### The share of Te replaced by Se at which MgTe (zinc blende) reaches a target density

The density of MgTe (zinc blende) is calculated at several values of share of Te replaced by Se with r2SCAN in VASP, until it reaches 3.287 g/cm³ to within 0.020 g/cm³. Calculations are available only at 0, 25, 50, 75 and 100 %.

The initial calculation, at 75 %, returns 3.431 g/cm³. The value is above the target. One run alone does not indicate the direction, so a second is made at 25 %, giving 3.663 g/cm³.

This moved away from the target. A run on the other side, at 100 %, gives 3.275 g/cm³. The result is within the tolerance, and no further runs are needed.